Let me now determine at which biaxial strain in the (001) plane the density of Mg3Zn4CdO8 (Pm) equals 4.639 g/cm³ to within 0.008 g/cm³. I calculate it with SevenNet-0, running SevenNet 0.13.0. I can only run the calculation at -1.2, 0, +1.2 and +2.4 %, so I will restrict the search to these settings.

My first calculation is at -1.2 %. It gives 4.691 g/cm³. Since the value is too high and stretching a crystal usually lowers its density, I shift to 0 %. The result there is 4.639 g/cm³. That meets the target 4.639 g/cm³ within the tolerance, and I stop.